# Which of the crystals that contain chromium has the wanted elastic constant C33?

We search 9 crystals that contain chromium for an elastic constant C33 of 170.68 GPa, within 10.00 GPa, calculating one candidate at a time with MACE-MPA-0 in MACE 0.3.16. The next table collects the volume per atom for each candidate, as found in earlier calculations.

```
candidate  structure  volume per atom (Å³)
NbCrN2        P4/mmm                  10.0
NbCrAlC       P6_3mc                  13.0
CrAgSeS          R3m                  20.2
CrInO3           R3c                  11.5
VCrWN3          P3m1                   9.0
ZnCr6GeC2     P4/mmm                  11.4
Ti3CrW2N6        P-6                  10.2
CrMo3C2N2      P-3m1                   9.7
Ta3Cr3C4        P3m1                  11.0
```

Among crystals that contain chromium, a larger volume per atom mostly goes with a lower elastic constant C33, according to earlier results. This guides our next pick.

The first candidate is Ta3Cr3C4. It gives 382.44 GPa. Too high. A larger volume per atom should help, so we try NbCrAlC (13.0 Å³) and get 285.47 GPa. The value is too high. Next comes CrAgSeS, whose volume per atom of 20.2 Å³ is larger, and it gives 139.63 GPa. The three runs do not produce a match. We expect the wanted crystal to have a volume per atom between 13.0 Å³ and 20.2 Å³, based on the results so far and the guiding rule, yet no untried candidate falls between these values. The closest result remains 139.63 GPa, for CrAgSeS.